## Effective hole mass among crystals that contain oxygen

Which of these 14 crystals that contain oxygen reaches an effective hole mass of 0.95 mₑ? A miss of up to 0.05 mₑ is allowed. We compute the effective hole mass of one candidate after another, using PBE in FLEUR. Structural relaxation was done first, with r2SCAN, not with the method used for the values here.

We start from known values. Earlier calculations give the band gap listed here for each candidate.

| candidate | band gap (eV) |
|---|---|
| YNbO4 (P-4m2) | 1.701 |
| HfTiPb2O6 (P4/mmm) | 1.692 |
| ZrSO (half-Heusler) | 1.160 |
| PbTiO3 (cubic perovskite) | 1.629 |
| LaScO3 (R-3c) | 4.072 |
| LiNbO2 (P6_3/mmc) | 1.661 |
| La2AlBiO6 (C2/m) | 2.426 |
| LuNbO4 (P-4m2) | 1.451 |
| HfO2 (fluorite) | 3.827 |
| LaYO3 (R-3c) | 4.317 |
| BaSrZrTiO6 (F-43m) | 2.432 |
| NaBiO2 (I4_1/amd) | 0.959 |
| NaBiSO (I4_1md) | 0.442 |
| SrO (rock salt) | 3.318 |

In crystals that contain oxygen, band gap and effective hole mass mostly move together. Those with a larger band gap tend to have a larger effective hole mass. We choose with this in mind.

1. HfO2 comes first. Its effective hole mass is 0.68 mₑ.
2. Too low. The next candidate should have a larger band gap. We take LaYO3 (4.317 eV), which gives 0.96 mₑ.

So this crystal is the one sought. We stop here.